Looking through crystals that contain niobium for a target value of density of states near the Fermi level

Using VASP with PBEsol, candidates among 9 crystals that contain niobium are calculated one by one until one has a density of states near the Fermi level of 0.41 states/eV per atom, within 0.04 states/eV per atom. Listed here: mean nearest-neighbour distance for every candidate, taken from earlier calculations.

```
candidate	structure	mean nearest-neighbour distance (Å)
NbMo2CN2	P3m1	2.168
Nb6AlBi	Pm-3	2.615
Ta2NbN3	P-6	2.074
TiNbC2	P-3m1	2.223
Sc2TaNbAg4	Pmm2	2.879
TaNbAl6	C2/m	2.704
BaZrNbPbO6	Pmm2	2.169
BaCaNb2O6	Imm2	2.141
NbAuP2	R-3m	2.587
```

For crystals that contain niobium, earlier results link a larger mean nearest-neighbour distance with a higher density of states near the Fermi level in most cases. Candidates are picked with this in mind.

Run 1 is BaZrNbPbO6. Result: 0.29 states/eV per atom. The result is below target. Next comes TiNbC2, whose mean nearest-neighbour distance is larger at 2.223 Å, and it gives 0.36 states/eV per atom. To bring the value up, NbAuP2 is chosen (mean nearest-neighbour distance 2.587 Å, larger). Result: 0.42 states/eV per atom. This crystal fits the target, and the search ends after three runs.